Among 14 crystals of space group P2/m, we look for one with a formation energy of -0.86 eV/atom, within 0.10 eV/atom. The formation energy is calculated for one candidate at a time with MACE-MPA-0 in MACE 0.3.16.

The starting point is the mean nearest-neighbour distance of each candidate, which earlier calculations have already supplied:

| candidate | mean nearest-neighbour distance (Å) |
|---|---|
| WMoN | 2.1591 |
| WMo3 | 2.7334 |
| Fe5Co2NiPt2 | 2.5398 |
| TiTaNb2Re4 | 2.6951 |
| TiTa5Ru6 | 2.6608 |
| HfSi3O8 | 1.8221 |
| CoRu | 2.5519 |
| Zr3TiO8 | 2.0609 |
| Al5Ag | 2.8356 |
| HgSnPb2Te4 | 3.1642 |
| ZrNb2MoN4 | 2.2210 |
| TiNb3O8 | 2.0203 |
| Si5Sn | 2.4108 |
| Ag3Pt | 2.8223 |

The choice of candidates is guided by what earlier results show for crystals of space group P2/m: a larger mean nearest-neighbour distance usually comes with a higher formation energy.

1. The calculation for TiTaNb2Re4, the first candidate, gives -0.21 eV/atom.
2. The result is above the target. Turning to a crystal with a smaller mean nearest-neighbour distance, we pick Fe5Co2NiPt2 (2.5398 Å) and get -0.07 eV/atom.
3. Contrary to what the mean nearest-neighbour distance suggested, Fe5Co2NiPt2 takes the result further from the target. The rule of thumb has its limits, and we carry on. To bring the value down toward the target, we take ZrNb2MoN4, with a smaller mean nearest-neighbour distance of 2.2210 Å. Its result is -0.89 eV/atom.

This result is within the tolerance, and so this crystal is the answer to the search.